**Step by step: setting the change in volume per atom of HfRh3 (Cu3Au type) with the pressure**

For HfRh3 (Cu3Au type), we want to find the pressure at which the change in volume per atom comes to −6.2 %, within 0.3 %. We answer this with calculations using rSCAN in VASP. It helps to know from the start that runs are possible only at 5, 10, 15 and 20 GPa and at no setting in between.

Our first calculation is at 15 GPa, and the result is −5.3 %. The value is above the target. With only one result, we do not yet know which direction lowers it, so we try 20 GPa next and get −6.8 %. The search ends without a matching setting. The target of −6.2 % lies between the results for 15 GPa and 20 GPa, which are neighbouring settings, but neither result is within the tolerance. The closer of the two is 20 GPa, with −6.8 %. A straight line between the two results would reach the target at about 18.0 GPa.